The aim was a maximum zone-centre phonon frequency without LO shift of 343.88 cm⁻¹ for LiF (rock salt), to within 3.00 cm⁻¹, by adjusting the biaxial strain in the (111) plane. The calculations used PBEsol in VASP 6.6.1. The available settings are limited to -2, -1, 0, +1 and +2 %, so the answer has to be taken from among these.

At +2 %, the calculation gives 288.05 cm⁻¹. With the first run at the end of the available range giving a value that is too low, all remaining settings lie on one side of it. Of these, +1 % is tried next and gives 301.44 cm⁻¹. A straight line through the last two runs reaches the target at about -2.2 %. The nearest available setting is -2 %, which gave 343.28 cm⁻¹. This meets the target within the tolerance. The search is complete after three runs.